## The maximum zone-centre phonon frequency without LO shift of crystals that contain oxygen: finding a match to a target

Among 12 crystals that contain oxygen, one with a maximum zone-centre phonon frequency without LO shift of 720.3 cm⁻¹, within 10.0 cm⁻¹, is sought. Candidates are calculated one at a time with r2SCAN+D3(BJ) in the unnamed code.

Known values of volume per atom from earlier calculations:

```
candidate     structure  volume per atom (Å³)
LiWO3              R-3c                10.297
HfCdO3              R-3                13.017
CeTeO      half-Heusler                24.885
BeO            P4_2/mnm                 7.034
AlAgO2         P6_3/mmc                10.879
Si3GeO8            C2/m                 8.093
SrPtTeO6           P312                14.069
SnO2           P4_2/mnm                12.005
La2MgHfO6           R-3                12.936
CaTiO3              R3c                11.195
CrO2                R3m                 9.495
Ba2TiSiO6         Fm-3m                11.621
```

Among crystals that contain oxygen, a larger volume per atom mostly goes with lower values of maximum zone-centre phonon frequency without LO shift, according to earlier results. The search uses this.

1. First comes SrPtTeO6, which gives 681.6 cm⁻¹.
2. The value is too low, so HfCdO3 is tried next for its smaller volume per atom of 13.017 Å³. It gives 661.2 cm⁻¹.
3. The result for HfCdO3 moved away from the target, against the rule of thumb, so the volume per atom is not all that counts. The search goes on. To raise the result, we select SnO2, with a smaller volume per atom of 12.005 Å³. Its value is 771.8 cm⁻¹.
4. This is above the target. A candidate with a larger volume per atom should help, and La2MgHfO6 has one, at 12.936 Å³. Its result is 727.2 cm⁻¹.

This crystal is the one looked for, found after four runs.